This memo tracks a search through 13 crystals of space group F-43m for a mean nearest-neighbour distance of 2.0767 Å, within 0.0300 Å. Each candidate is run separately with LDA in VASP. The table gives the mean atomic mass of each candidate, which is known in advance.

| candidate | mean atomic mass (u) |
|---|---|
| Sc4GaCuO8 | 31.5 |
| MgZrAlIr | 83.7 |
| SrCaZrHfO6 | 49.3 |
| CeZrNi4 | 77.7 |
| NiCu2Sn | 76.1 |
| MnAgPtSn | 119.1 |
| NiAg2Sn | 98.3 |
| ScCu4Pt | 82.4 |
| LiGaAuPt | 117.2 |
| NiAu2Sn | 142.8 |
| CuAgPdSn | 99.1 |
| ZrGaIr4 | 155.0 |
| CsKCrF6 | 37.6 |

The choice is guided by earlier results for crystals of space group F-43m, where a higher mean atomic mass usually came with a larger mean nearest-neighbour distance.

The first candidate is LiGaAuPt, and its mean nearest-neighbour distance comes out at 2.6656 Å. Too high. Next is CsKCrF6, whose mean atomic mass is lower at 37.6 u, and it gives 2.0672 Å. So this is the one, and the search ends here.